Searching crystals that contain bismuth for a target elastic constant C11

This section searches 10 crystals that contain bismuth for an elastic constant C11 of 344 GPa, with a tolerance of 4 GPa. Each candidate is calculated in turn with PBEsol using VASP 6.6.1.

The volume per atom of the candidates, as obtained in earlier calculations, is summarised in the following table.

| candidate | volume per atom (Å³) |
|---|---|
| LuBi2ClO4 (P4/mmm) | 16.068 |
| Al4Bi2SbAs (P-4m2) | 28.808 |
| CaAlBiO (P6_3mc) | 22.164 |
| MgBi2O6 (P-42_1m) | 13.191 |
| B6Bi (R-3m) | 10.630 |
| LiBiO3 (R3c) | 11.637 |
| KBiS2 (R-3m) | 26.599 |
| Bi3Sb5 (R3m) | 31.814 |
| RbBiS2 (R-3m) | 28.028 |
| InBi (P4/nmm) | 29.288 |

For crystals that contain bismuth, earlier results indicate that the volume per atom and the elastic constant C11 mostly move in opposite directions: a larger volume per atom tends to accompany a smaller value of elastic constant C11. The choice of candidates follows this.

1. The calculation for KBiS2, taken first, yields 81 GPa.
2. Too low a value calls for a smaller volume per atom, so B6Bi (10.630 Å³) follows. It gives 346 GPa.

This crystal fulfils the condition, which concludes the search.